Picking a crystal by its band gap from crystals that contain selenium

The question is which of 10 crystals that contain selenium has a band gap of 0.672 eV, to within 0.040 eV. To answer it, we calculate the band gap candidate by candidate, using r2SCAN+D4 in VASP. The crystal structures themselves come from an earlier relaxation with PBE+D3(BJ), a separate method. Here is the mean atomic mass of each candidate, which is already known:

```
candidate,mean atomic mass (u)
InSbTe2Se (R3m),114.15
Ga3InTeSe3 (P3m1),86.06
Al4TeSe2S (P3m1),53.19
TeSe5 (P1),87.08
Bi3SbTe5Se (Pm),146.57
Bi2SeO2 (R-3m),105.79
Ga4TeSe3 (P3m1),80.43
Ga2TeSe (P-3m1),86.50
AuSbSeS (R3m),107.44
GaSe (P6_3mc),74.35
```

For crystals that contain selenium, a higher mean atomic mass mostly goes with a smaller band gap, as earlier results show. That helps us decide which candidate to try.

1. Our first candidate, Ga3InTeSe3, gives 0.761 eV.
2. That is too high, so next we try a crystal with a higher mean atomic mass: TeSe5, whose mean atomic mass is 87.08 u. It gives 0.503 eV.
3. Since the result is too low, the next candidate should have a lower mean atomic mass. We take Ga2TeSe (86.50 u) and get 0.600 eV.

Here the search comes to an end without a hit. To see why, look at the range: based on what we have computed and the rule behind the search, the mean atomic mass should sit between 86.06 u and 86.50 u. Every candidate still left lies outside it. Of the crystals we did compute, Ga2TeSe came closest, with 0.600 eV.